Finding the strain along [1-100] under uniaxial stress at which GaMo2C (P6_3/mmc) reaches a target mean nearest-neighbour distance

We sought the strain along [1-100] under uniaxial stress at which the mean nearest-neighbour distance of GaMo2C (P6_3/mmc) reaches 2.257 Å, within 0.001 Å, using PBEsol calculations in VASP 6.6.1. Within this study, runs can be made at -2.4, -1.6, -0.8 and 0 % and at no other setting.

Starting from -1.6 %, we obtain 2.254 Å. At this stage the result was too low. It is known that stretching a crystal usually moves its atoms apart, so -0.8 % was chosen next, giving 2.257 Å. No further settings were tried, as this value falls within the tolerance. The search thus required two runs.